At which biaxial strain in the (010) plane does the mean nearest-neighbour distance of Si9GeC2 (Cm) reach 2.0475 Å, within 0.0030 Å? We answer this with r2SCAN calculations in the unnamed code. The available settings are -3, -1.5, 0, +1.5 and +3 %. Runs at any other setting are not possible.

At +1.5 %, the first run gives 2.0961 Å.

With the value too high, and knowing that stretching a crystal usually moves its atoms apart, we choose -1.5 %. This run gives 2.0632 Å.

A linear estimate puts the target at about -2.9 %. We choose the nearest setting, -3 %. The run gives 2.0486 Å.

That is within the tolerance, so the search stops here.

All runs described above are listed here in order.

```
strain (%)  mean nearest-neighbour distance (Å)
1.5                                      2.0961
-1.5                                     2.0632
-3                                       2.0486
```